Looking through crystals that contain niobium for a target mean nearest-neighbour distance

I looked for a crystal with a mean nearest-neighbour distance of 2.0428 Å, within 0.0300 Å, among 14 crystals that contain niobium, working through them one at a time with MACE-MPA-0 in MACE. The table below lists the mean atomic mass of each candidate, which was already known.

```
candidate,structure,mean atomic mass (u)
Lu2TaNbO8,Immm,63
AgNbO3,R3c,50
Hf2Ti4TaNbO16,Imm2,45
YNbSi2O8,I-4m2,30
NbPt2,Immm,161
Ta2NbPN2,Pm,86
Nb2GaRh,Pmmm,90
LaNbPb2O6,Pmm2,74
Nb5Cu4Si4,I4/m,64
K2TaNbO6,P4mm,45
LaScTaNbO8,P2,49
HfNbAlC,P-3m1,78
TiNbCN,R3m,42
NbAl5,P6_322,38
```

Earlier results for crystals that contain niobium show that those with a higher mean atomic mass mostly have a larger mean nearest-neighbour distance, and I used this to guide the choice. My first choice was Hf2Ti4TaNbO16, and its mean nearest-neighbour distance turned out to be 1.9692 Å. That is too low, so next I took a crystal with a higher mean atomic mass: AgNbO3, whose mean atomic mass is 50 u. It gave 2.0165 Å. This is therefore the crystal the search was meant to find, reached after two runs.